Take NbMoN2 (Pmm2). Which biaxial strain in the (001) plane gives it a mean nearest-neighbour distance of 2.177 Å, to within 0.002 Å? We'll find out by running PET-OMat-S in UPET. Runs are possible at -3.6, -2.4, -1.2 and 0 %. That's the full list.

At 0 %, the result is 2.205 Å. That's our starting point. Our value is too high. Because stretching a crystal usually moves its atoms apart, the next step is −1.2 %. It gives 2.191 Å. A linear estimate from the last two runs says about −2.4 %. Closest available is −2.4 %. It gives 2.177 Å. This one is within the tolerance. So we are finished. It took three runs.